This search looks for a crystal with a formation energy of -0.9036 eV/atom, within 0.0400 eV/atom, among 14 crystals that contain zirconium. Each candidate is calculated separately with PBE+D3(BJ) as implemented in GPAW.

Values of mean nearest-neighbour distance for the candidates, as obtained in earlier calculations, are collected below.

```
candidate,mean nearest-neighbour distance (Å)
ZrMoS4 (Cm),2.44
ZrSiTe (P4/nmm),2.76
Zr2HfTiTe8 (P2/m),2.83
Zr2BrN2Cl (Pmm2),2.32
ZrSnS4 (C2/m),2.56
ZrVSe3S (P3m1),2.55
ZrS2 (P2_1/c),2.53
CeZrS2O2 (R3m),2.36
ZrHfBr8 (P2),2.55
Zr4HfSe5S5 (P3m1),2.60
ZrHf2Te3Se3 (Cm),2.73
ZrPtS4 (P2/m),2.45
ZrGe2SnSe8 (Pmm2),2.59
ZrSnSe2S2 (Pm),2.58
```

Within crystals that contain zirconium, earlier results associate a larger mean nearest-neighbour distance mostly with a higher formation energy, which guides the choice.

The search begins with ZrVSe3S, which gives -1.0569 eV/atom. Since the value falls short of the target, the search moves to a larger mean nearest-neighbour distance and takes Zr4HfSe5S5 (2.60 Å). Its result is -1.5184 eV/atom. The value for Zr4HfSe5S5 runs counter to the rule of thumb and moves away from the target. Factors other than the mean nearest-neighbour distance evidently contribute, and further candidates are examined. With the value too low, the next choice is ZrHf2Te3Se3, whose mean nearest-neighbour distance of 2.73 Å is larger. The calculation gives -1.0827 eV/atom. A linear estimate from the last two results puts the target near a mean nearest-neighbour distance of 2.78 Å. The nearest remaining candidate is ZrSiTe (2.76 Å), which yields -0.8989 eV/atom. The result agrees with the target of -0.9036 eV/atom within the tolerance, and this crystal is therefore the one that was sought.